Our goal is a crystal with a formation energy of -3.0028 eV/atom, allowing 0.1000 eV/atom either way. There are 12 crystals that contain titanium to choose from, and each calculation, done with PBEsol in VASP, covers one of them.

Here is the mean nearest-neighbour distance of each candidate, taken from earlier calculations.

| candidate | mean nearest-neighbour distance (Å) |
|---|---|
| Ti3Nb3Si2C4 (P3m1) | 2.23 |
| TiSi3O8 (Pmmm) | 1.79 |
| Ti4CN3 (R-3m) | 2.11 |
| NaLaTiTaO6 (F-43m) | 2.12 |
| TiTaAl2 (Cmmm) | 2.80 |
| TiNbSi2Ge2 (F222) | 2.57 |
| LiTi2O4 (spinel) | 1.99 |
| TiVSi2Ge2 (F222) | 2.53 |
| TiAlAg (I4mm) | 2.74 |
| Ti6GaSiB (P-6) | 2.48 |
| HfTiO4 (P4/mmm) | 2.11 |
| Zr2TiSiO8 (I-4) | 1.82 |

This trend holds for crystals that contain titanium in earlier results: a larger mean nearest-neighbour distance mostly comes with a higher formation energy. It helps us decide which candidate to try.

As a first try we take TiAlAg. The calculated formation energy is -0.2379 eV/atom.

Since the result exceeds the target, the next candidate has a smaller mean nearest-neighbour distance. This is LiTi2O4 (1.99 Å), which gives -2.9714 eV/atom.

The result is close enough, so the search can stop here with this crystal.